**Worked solution: matching the volume per atom of Ba2TaBiO6 (R-3) by choice of biaxial strain in the (0001) plane**

I search for the biaxial strain in the (0001) plane at which the volume per atom of Ba2TaBiO6 (R-3) comes to 15.844 Å³, accepting a deviation of 0.020 Å³. Each run is a PBE calculation in VASP. For the calculations, I am limited to -3, -2, -1 and 0 %.

A first run at 0 % yields 16.252 Å³. With the value too high, I use the fact that stretching a crystal usually gives it more volume and pick -1 % next. This gives 16.093 Å³. A straight line through the last two runs reaches the target at about -2.6 %. The nearest available setting is -3 %, which gives 15.848 Å³. This satisfies the tolerance, so no further run is needed.